Which of the crystals that contain scandium has the band gap we want?

The task is to find, among 10 crystals that contain scandium, a crystal whose band gap is 2.187 eV within 0.100 eV. I run PW91 in VASP 6.6.1 for one candidate after another. For each candidate, the mean nearest-neighbour distance is known from earlier work, and I collect the values in the following table.

<table>
<tr><th>candidate</th><th>mean nearest-neighbour distance (Å)</th></tr>
<tr><td>ScVSbP (P6_3mc)</td><td>2.525</td></tr>
<tr><td>ScAl2GaN4 (P-42m)</td><td>1.951</td></tr>
<tr><td>ScAlO3 (R-3c)</td><td>1.928</td></tr>
<tr><td>ScSe (NiAs type)</td><td>2.754</td></tr>
<tr><td>ScTe (NiAs type)</td><td>2.955</td></tr>
<tr><td>Sc2GaInO6 (R3)</td><td>2.041</td></tr>
<tr><td>ScInO3 (P6_3/mmc)</td><td>2.104</td></tr>
<tr><td>Sc2PdPtSb2 (P-4m2)</td><td>2.759</td></tr>
<tr><td>ScAgC2 (P4/nmm)</td><td>1.809</td></tr>
<tr><td>ScAl3N4 (Pm-3m)</td><td>2.109</td></tr>
</table>

For crystals that contain scandium, a larger mean nearest-neighbour distance has mostly gone with a smaller band gap in earlier results, and this guides my choice. My first calculation is for ScSe, which gives 0.000 eV. Too low. The next candidate should have a smaller mean nearest-neighbour distance, so I pick ScAl3N4 (2.109 Å), which gives 2.104 eV. So this crystal is the one I wanted, and I stop here.